The task is to tune the pressure for FeC5O5 (C2/c) until its density is 2.429 g/cm³, give or take 0.020 g/cm³. Each run is an r2SCAN+rVV10 calculation in the unnamed plane-wave code. The setting is limited to a fixed set. It can take 0, 2, 4 and 6 GPa, and nothing in between.

At 0 GPa, the first run gives 2.009 g/cm³. The value so far is too low. Since pressure raises the density, the next setting is 4 GPa. It gives 2.389 g/cm³. Not far enough yet. The next run goes on to 6 GPa. It gives 2.498 g/cm³. We stop here with no setting found. The results for 4 GPa and 6 GPa lie on either side of 2.429 g/cm³, and no setting lies between them. Both miss the tolerance. The closest result is 2.389 g/cm³, from 4 GPa. The target would be reached at about 4.7 GPa on a straight line.